For HfTi3Si4 (Pmmm), we search for the pressure that gives a lattice parameter a of 3.665 Å within 0.002 Å, using r2SCAN in VASP 6.6.1. A run is possible at 0, 2.5, 5 and 7.5 GPa, and at no setting in between or beyond.

The search begins at 2.5 GPa, which gives 3.679 Å.

The current value is too high, and pressure usually shortens the lattice parameters. The search therefore continues with 7.5 GPa, where it finds 3.651 Å.

A linear estimate from the last two runs puts the target near 5.0 GPa. We run at 5 GPa, the closest setting available, and obtain 3.665 Å.

The target, 3.665 Å, is reached within the tolerance, and the search stops.